For AuPdPb4 (I422), the biaxial strain in the (001) plane is sought at which the strain normal to the plane equals 2.6 % within a tolerance of 0.4 %. The calculations use PBE in GPAW. At settings other than -2.4, -1.2, +1.2 and +2.4 %, no runs could be done.

Starting at -2.4 %, one obtains 3.4 %.
It is known that a crystal that is stretched in a plane usually gets thinner across it. With the current value too high, the search therefore moves to +1.2 %, where the result is -1.4 %.
The target lies between the results at -2.4 % and +1.2 %. The next run is therefore at -1.2 %, between the two, and gives 1.6 %.
Of the two neighbouring settings -2.4 % and -1.2 %, whose results bracket the target of 2.6 %, neither lies within the tolerance. The best available value is 3.4 %, obtained at -2.4 %. A linear interpolation places the target at about -1.9 %.